Which biaxial strain in the (001) plane gives SiGeC14 (Imm2) a minimum direct gap of 2.75 eV, within 0.02 eV? We find out by calculation with GFN1-xTB in tblite 0.8.0. Runs are available only at -1.5, 0, +1.5 and +3 %.

First run: at 0 %, the result is 3.15 eV.

Too high so far. We cannot yet tell which way to move. The second run, at -1.5 %, yields 3.19 eV.

Wrong direction. The run at +1.5 %, on the opposite side, yields 2.96 eV.

Draw a straight line through the last two results. It meets the target near +4.2 %. We run the nearest setting, +3 %, and get 2.75 eV.

This falls within the tolerance. No further runs are needed.